Which of 15 crystals of three elements has a maximum zone-centre phonon frequency without LO shift of 607.00 cm⁻¹, within 20.00 cm⁻¹? We calculate the maximum zone-centre phonon frequency without LO shift with optPBE-vdW in VASP 6.6.1, one candidate at a time. Earlier calculations give the mean nearest-neighbour distance of each candidate, as the following table lists.

| candidate | structure | mean nearest-neighbour distance (Å) |
|---|---|---|
| SnPb3O6 | R3 | 2.1741 |
| CsBaBr3 | Pnma | 3.3072 |
| NbAlO4 | P2_12_12 | 1.9335 |
| ZnBeTe2 | P3m1 | 2.5289 |
| HfNbN2 | P6_3/mmc | 2.2459 |
| InNi2Au | P4/mmm | 2.7308 |
| Ga2TeSe2 | R3m | 2.6749 |
| SrAgO2 | P4/mmm | 2.2747 |
| SrSiO3 | cubic perovskite | 2.0042 |
| Sc2TeSe2 | R3m | 2.7626 |
| GeBi2Te4 | R-3m | 3.0795 |
| Sn3Te2Se | P-3m1 | 3.1472 |
| ZrHfN2 | P6_3/mmc | 2.2644 |
| InAuPd2 | P4/mmm | 2.8767 |
| SiPbO3 | cubic perovskite | 2.0328 |

Among crystals of three elements, a larger mean nearest-neighbour distance mostly goes with a lower maximum zone-centre phonon frequency without LO shift, as earlier results show. The search uses this to choose its candidates. A first calculation for Ga2TeSe2 yields 217.52 cm⁻¹. The result lies below the target. We therefore turn to NbAlO4, whose mean nearest-neighbour distance of 1.9335 Å is smaller, and obtain 803.02 cm⁻¹. From a straight line through the last two results, the target corresponds to a mean nearest-neighbour distance of about 2.1817 Å. Of the crystals left, SnPb3O6 (2.1741 Å) fits best and returns 549.50 cm⁻¹. A linear estimate gives a mean nearest-neighbour distance of about 2.1195 Å. SiPbO3 comes nearest among the remaining candidates, with 2.0328 Å, and its result is 527.67 cm⁻¹. SiPbO3 does not follow the rule of thumb: its result lies further from the target, so more than the mean nearest-neighbour distance matters. A smaller mean nearest-neighbour distance should raise the value, so we try SrSiO3 (2.0042 Å) and find 595.25 cm⁻¹. So the search ends here, with the crystal it looks for.